## A target maximum zone-centre phonon frequency without LO shift among crystals that contain nitrogen

Search among 11 crystals that contain nitrogen for a maximum zone-centre phonon frequency without LO shift of 381.4 cm⁻¹, within 10.0 cm⁻¹. Each candidate is calculated separately with HISS, using the unnamed code. From earlier calculations, the volume per atom of every candidate is known. The values are:

```
candidate    structure  volume per atom (Å³)
HfCdN2            P3m1                  13.5
Au3N         ReO3 type                  19.4
BN         zinc blende                   5.7
Mg2Sc6N          Fm-3m                  21.2
In3BN4           P-43m                  12.1
ScIn3N4          P-43m                  14.9
CoN        zinc blende                   9.1
Na3N         ReO3 type                  25.7
MnN        zinc blende                   9.7
Cu3N         ReO3 type                  13.8
Hf3C2N          I4/mmm                  12.1
```

For crystals that contain nitrogen, earlier results indicate that the maximum zone-centre phonon frequency without LO shift is mostly lower where the volume per atom is larger. The choice of candidates follows this trend. The first candidate is MnN. Its maximum zone-centre phonon frequency without LO shift comes out at 561.4 cm⁻¹. Too high, so a larger volume per atom is chosen: ScIn3N4, at 14.9 Å³. Result: 652.1 cm⁻¹. For ScIn3N4, the value moved away from the target. This shows that the volume per atom is not the only factor. We continue. Since the value exceeds the target, we move to a larger volume per atom and take Mg2Sc6N, whose volume per atom is 21.2 Å³. The result is 387.8 cm⁻¹. This crystal meets the target 381.4 cm⁻¹ within the tolerance, so it is the one sought. The search ends after three runs.